Finding a crystal with a chosen in-plane Young's modulus among sheets that contain germanium

Which of 12 sheets that contain germanium has an in-plane Young's modulus of 92.36 N/m, within 4.00 N/m? To answer this, candidates are calculated one after another with PET-MAD-S 1.6 in UPET 0.3.1. The mean nearest-neighbour distance of each candidate is known from earlier calculations and is listed in the table below.

```
candidate  mean nearest-neighbour distance (Å)
GeSnS4                                  2.4582
GeSnSe4                                 2.6113
GeSb2Te4                                2.9892
GeSnTe4                                 2.8652
GeSnI2F2                                2.6884
Sc2GeTe4                                2.8533
SiGe3C4                                 1.8201
GeBi2Te4                                3.0208
GeC                                     1.8600
GeSiC2                                  1.8018
GeSnO4                                  1.9504
Si3GeC4                                 1.7940
```

Among sheets that contain germanium, a larger mean nearest-neighbour distance has mostly come with a lower in-plane Young's modulus in earlier results. The search used this to decide which candidate to try.

We start with GeBi2Te4, which gives an in-plane Young's modulus of 68.82 N/m.

Because this is too low, we move to a smaller mean nearest-neighbour distance and calculate Sc2GeTe4, whose mean nearest-neighbour distance is 2.8533 Å. This gives 90.68 N/m.

This crystal is therefore the one the search was looking for.